Crystals of space group P3m1: locating a target density

Among 14 crystals of space group P3m1, which has a density of 8.47 g/cm³, within 0.20 g/cm³? We calculate the density for one candidate after another with rev-vdW-DF2 in VASP. The mean atomic mass is already known for each candidate:

\begin{tabular}{lr}
\hline
candidate & mean atomic mass (u) \\
\hline
GaGe2BiS5 & 64.92 \\
VMoTe3Se & 101.44 \\
ZrHfSnSe6 & 95.81 \\
Pt3Te2Se4 & 128.48 \\
V2W2Te7Se & 120.14 \\
La2AlAuSe5 & 99.63 \\
TaSi4Ge2C3 & 47.46 \\
LiBiNF & 62.23 \\
ZrSO & 46.43 \\
ZnSiPb2O5 & 65.32 \\
MoSnTeSe3 & 96.53 \\
ScGe2SbTe5 & 105.55 \\
AlGa5As6 & 68.76 \\
CdSiAsBr & 73.83 \\
\hline
\end{tabular}

Among crystals of space group P3m1, a higher mean atomic mass mostly goes with a higher density, according to earlier results. The search uses this rule.

We begin with VMoTe3Se and obtain 7.04 g/cm³. The result is below target, so a higher mean atomic mass is called for. Pt3Te2Se4 has 128.48 u and comes out at 9.73 g/cm³. A straight line through the last two results puts the target at a mean atomic mass of about 115.81 u. Of the remaining candidates, V2W2Te7Se comes nearest (120.14 u). It gives 8.10 g/cm³. The search for a crystal with 8.47 g/cm³ ends without a match. The rule and the results so far place the required mean atomic mass between 120.14 u and 128.48 u. No untried candidate has mean atomic mass in this range. The closest of the computed values was that of V2W2Te7Se, namely 8.10 g/cm³.